Goal: a density of 8.41 g/cm³, with a tolerance of 0.10 g/cm³. Candidates: 10 crystals that contain tellurium. Method: PBEsol+D4 in GPAW, one crystal per run.

For all candidates, the mean atomic mass is available beforehand:

```
candidate          mean atomic mass (u)
TiTe2 (CdI2 type)                   101
BiTeBr (P3m1)                       139
InTe (rock salt)                    121
PtTeSe (P3m1)                       134
SnTe (rock salt)                    123
MoTe2 (P6_3/mmc)                    117
PdTe (NiAs type)                    117
SiTe2 (CdI2 type)                    94
PbTe (CsCl type)                    167
ZrSiTe (P4/nmm)                      82
```

In earlier results on crystals that contain tellurium, mean atomic masses and densities mostly rise together: a higher mean atomic mass, a higher density. That guides the choice. Starting with ZrSiTe gives 6.60 g/cm³. The last result is below the target, so the search moves to a higher mean atomic mass. MoTe2, with 117 u, gives 8.39 g/cm³. This is the crystal that was looked for.